# Determination of the biaxial strain in the (100) plane at which Sr2CdFeO4 (I4/mmm) attains a prescribed maximum atomic spin moment

The task is to find the biaxial strain in the (100) plane at which the maximum atomic spin moment of Sr2CdFeO4 (I4/mmm) reaches 2.573 μB, within 0.004 μB. This is answered by calculations with PBEsol in GPAW. Calculations can be carried out only at the following settings: -2.4, -1.6, -0.8 and 0 %.

At 0 %, the first calculation yields 2.661 μB.
The first run, at the extreme setting, gave a value that was too high, which leaves only one direction open. The run at -1.6 % comes next and yields 2.601 μB.
Drawing a straight line through the last two points puts the target near -2.35 %. The next run is therefore made at -2.4 %, the nearest available setting, and gives 2.572 μB.
The result agrees with the target of 2.573 μB within the tolerance, so the search is complete after three runs.